## A search through crystals of space group Fm-3m for a wanted density

Which of 14 crystals of space group Fm-3m has a density of 5.57 g/cm³, within 0.30 g/cm³? To answer this, the density was calculated one candidate at a time using r2SCAN in VASP 6.6.1. Each candidate is listed below together with its mean atomic mass, which was known in advance.

```
candidate   mean atomic mass (u)
Cs2LiLuCl6                 66.04
K2SnCl6                    45.51
Cs3LaBr6                  101.71
BaSrPb6                   183.52
ScTaPb2S6                  83.27
AuBi3                     205.98
Ba3Sb                     133.44
Cs2YAgBr6                  94.20
TiMo3                      83.93
Rb2KInF6                   43.88
AgPb3                     182.37
Sr2FeRuO6                  42.81
Rb2PtCl6                   64.30
K2SnF6                     34.54
```

The choice of candidates was guided by earlier results for crystals of space group Fm-3m, which show that those with a higher mean atomic mass mostly have a higher density as well.

1. Starting with Rb2PtCl6, the density comes out as 3.88 g/cm³.
2. As this is too low, a crystal with a higher mean atomic mass was needed, so Cs2YAgBr6 (mean atomic mass of 94.20 u) came next and gave 4.39 g/cm³.
3. From a linear estimate based on the last two results, the target lies at a mean atomic mass of about 163.38 u. I therefore chose AgPb3, the nearest remaining candidate with 182.37 u, which gives 10.88 g/cm³.
4. Drawing a straight line through the last two results, the target would be reached at a mean atomic mass of about 110.23 u, so the nearest remaining candidate, Cs3LaBr6 (101.71 u), was calculated next and gives 3.36 g/cm³.
5. The last two results give a straight line that reaches the target at a mean atomic mass of roughly 125.41 u, and Ba3Sb, whose mean atomic mass of 133.44 u is nearest among those left, gives 5.41 g/cm³.

Since this result lies within the tolerance, this crystal is the one being looked for, and the search was complete after five runs.